We searched 13 crystals that contain aluminium for one with a band gap of 0.963 eV, within 0.060 eV, calculating the band gap of each candidate in turn with RS-DDH in VASP 6.6.1. All structures used here had first been relaxed with r2SCAN.

For all candidates, the mean atomic mass was available in advance, as listed in the following table.

```
candidate     structure  mean atomic mass (u)
InAlN2           Pmn2_1                    42
AlAs        zinc blende                    51
AlN            P4_2/mnm                    20
Al3As2P           I-4m2                    44
AlGa2AsP2         I-4m2                    51
AlInP2           Pmn2_1                    51
AlGa5As2P4         P3m1                    54
AlP            P4_2/mnm                    29
AlSb           P4_2/mnm                    74
AlIn5As2P4         P3m1                    73
AlB2AsP2          I-4m2                    31
AlSiP              P3m1                    29
InAlSb2          Pmn2_1                    96
```

Among crystals that contain aluminium, earlier results indicated that the band gap was mostly smaller where the mean atomic mass was higher. The search was guided by this.

AlAs was taken first, and its band gap came out at 2.128 eV.

That was too high, so a crystal with a higher mean atomic mass came next: AlIn5As2P4, whose mean atomic mass was 73 u. It gave 0.678 eV.

Because the last result was too low, AlGa5As2P4, with a lower mean atomic mass of 54 u, was calculated next and gave 0.967 eV.

This was the crystal we had been looking for, and the search ended there.